Searching crystals that contain iron for a target volume per atom

Among 12 crystals that contain iron, I wanted one with a volume per atom of 13.1 Å³, to within 0.4 Å³. The volume per atom was calculated with PET-OMat-S in UPET 0.3.1 for one candidate at a time. This table gives the mean atomic mass of each candidate, known before the search.

| candidate | mean atomic mass (u) |
|---|---|
| FeTe2 (Pa-3) | 103.7 |
| CsRbFe4As4 (Cmmm) | 74.1 |
| MnFe3Co2 (P4/mmm) | 56.7 |
| NbFe2 (cubic Laves) | 68.2 |
| MnFeRh2 (Heusler) | 79.2 |
| Ga2Fe9Ge (I4/mmm) | 59.6 |
| FeNiIr2 (P4/mmm) | 124.7 |
| Ba2TaFeO6 (P4/mmm) | 60.7 |
| Fe3O4 (F-43m) | 33.1 |
| InFe6Pb5 (Imm2) | 123.8 |
| Ca2TaFeO6 (P4/mmm) | 41.3 |
| MnFeCoNi9 (P4mm) | 58.2 |

Earlier results for crystals that contain iron show that those with a higher mean atomic mass mostly have a larger volume per atom. I used this to guide the choice. First candidate: Ga2Fe9Ge, with 11.8 Å³. That is too low, so next is a crystal with a higher mean atomic mass: NbFe2, with 68.2 u. It gives 13.2 Å³. That is close enough to 13.1 Å³, so the search ends with this crystal.